Which of 13 crystals that contain bromine has a band gap of 1.7 eV, within 0.2 eV? We calculate the band gap for one candidate at a time, with MS2 in GPAW 26.7.0. Before these calculations, all structures had been relaxed with PBEsol. Each candidate's mean atomic mass is known in advance. It is listed below.

| candidate | structure | mean atomic mass (u) |
|---|---|---|
| Ca2BrCl3 | Pm | 44.40 |
| CsRbZn2Br6 | P-6m2 | 82.86 |
| CsZnBr3 | P6_3/mmc | 87.60 |
| Li2BrCl | P3m1 | 32.31 |
| Au2BrCl | Amm2 | 127.32 |
| TlPbBr3 | cubic perovskite | 130.26 |
| KPbBr3 | cubic perovskite | 97.20 |
| CaBrCl | P2/m | 51.81 |
| Cu2BrCl | Amm2 | 60.61 |
| RbInBr4 | P2_1/c | 86.65 |
| Cs2SnI3Br3 | Fmm2 | 111.66 |
| TlBr | rock salt | 142.14 |
| CsPbBr3 | cubic perovskite | 115.96 |

We choose the next candidate with a rule from earlier results. For crystals that contain bromine, the band gap is mostly smaller when the mean atomic mass is higher.

1. The search begins with Au2BrCl, which gives 0.0 eV.
2. This lies below the target. So we move to a lower mean atomic mass. KPbBr3 has 97.20 u and gives 1.6 eV.

The result is close enough to 1.7 eV, and the search stops here.